Searching among films with (001) faces that contain sulfur for a crystal with a chosen surface energy

Target for this search: a surface energy of 0.440 J/m², within 0.030 J/m², among 11 films with (001) faces that contain sulfur. Candidates are calculated in turn with PET-OMAD-S in UPET. From earlier calculations, mean nearest-neighbour distance is already known for each candidate:

| candidate | crystal structure | film | mean nearest-neighbour distance (Å) |
|---|---|---|---|
| Pb3Se2S(001) | Immm | 6.5 Å | 2.9447 |
| RuS2(001) | Pnnm | 14.4 Å | 2.2306 |
| KHgS(001) | C2/m | 14.2 Å | 2.8083 |
| AlGaS3(001) | C2/m | 13.5 Å | 2.2652 |
| TaInSe2S2(001) | P2_1/c | 6.3 Å | 2.4062 |
| SrS(001) | rock salt | 14.8 Å | 2.9567 |
| NbS2(001) | rutile | 9.9 Å | 2.3724 |
| CaS(001) | rock salt | 8.5 Å | 2.7849 |
| PdSeS(001) | P2_1/c | 5.7 Å | 2.2409 |
| SnPb2S3(001) | Immm | 12.4 Å | 2.7346 |
| KSbS2(001) | C2/c | 5.8 Å | 2.5923 |

For films with (001) faces that contain sulfur, earlier results indicate that surface energy mostly falls where mean nearest-neighbour distance is larger. The search uses this to pick candidates. Starting with Pb3Se2S(001), the calculation gives 0.594 J/m². Since the result is too high, SrS(001) is chosen next for its larger mean nearest-neighbour distance of 2.9567 Å, and it gives 0.424 J/m². Being within the tolerance, this crystal concludes the search.